Here the task is to find the pressure that brings the mean nearest-neighbour distance of SrTiAl2O6 (R32) to 1.8958 Å, with a tolerance of 0.0005 Å. The runs are done with rSCAN in GPAW. Runs are possible at 0, 2.5, 5 and 7.5 GPa, and at no other settings.

Starting at 0 GPa, I find 1.9055 Å.

So far the result is too high, and I know that pressure usually brings the atoms closer together. That points me to 2.5 GPa. It gives 1.9024 Å.

The linear estimate from the last two runs is about 7.8 GPa. The nearest setting I can use is 7.5 GPa, and there I obtain 1.8961 Å.

This is close enough to the target of 1.8958 Å, and the search ends after three runs.